## Searching sheets that contain gallium for a given band gap

The task is to find, among 15 sheets that contain gallium, a crystal with a band gap of 0.49 eV within 0.07 eV. We use PBEsol in GPAW and treat the candidates one by one. Earlier calculations give the mean nearest-neighbour distance of each candidate, as the following table lists.

```
candidate       mean nearest-neighbour distance (Å)
CrGaBr6                                        2.49
GaTlSeS                                        2.53
GaAuTeSe                                       2.53
GaInTe2S                                       2.72
GaAgTeSe                                       2.53
GaAgSeS                                        2.42
AlGaTeSe                                       2.51
Ga2Sb2Te5S                                     2.75
Ga2In6Se3S5                                    2.47
Ga3In3Se4S2                                    2.47
AlGaTe2                                        2.57
GaSb3Te2Se2S2                                  2.67
Ga3Te2Se                                       2.51
AlGa2In3Te3Se3                                 2.61
AlGa5Se3S3                                     2.37
```

The choice of the next candidate follows a trend seen in earlier results for sheets that contain gallium: a larger mean nearest-neighbour distance mostly comes with a smaller band gap. We take GaTlSeS first and obtain a band gap of 1.43 eV. We are above the target and move to GaSb3Te2Se2S2, whose mean nearest-neighbour distance of 2.67 Å is larger. This gives 0.18 eV. A linear estimate from the last two results places the target near a mean nearest-neighbour distance of 2.64 Å. We take AlGa2In3Te3Se3, the closest of those left at 2.61 Å, and obtain 0.48 eV. Here the result agrees with the target of 0.49 eV, which identifies this crystal as the one sought.